Dependence of the density of MgB2 (P6/mmm) on the strain along [1-100] under uniaxial stress

At what strain along [1-100] under uniaxial stress does the density of MgB2 (P6/mmm) come to 2.60 g/cm³, within 0.01 g/cm³? To find out, calculations were run with r2SCAN in the unnamed code. Calculations are available only at the settings 0, +1.5, +3 and +4.5 %.

The first run, at 0 %, gives 2.66 g/cm³.
It is established that stretching a crystal usually lowers its density. Since the value so far is too high, the search moved to +1.5 %, where the calculation gave 2.63 g/cm³.
From the last two runs, a linear estimate puts the target at roughly +3.0 %. At +3 %, the nearest setting available, the result is 2.60 g/cm³.
This is close enough to the target of 2.60 g/cm³, and the search stops.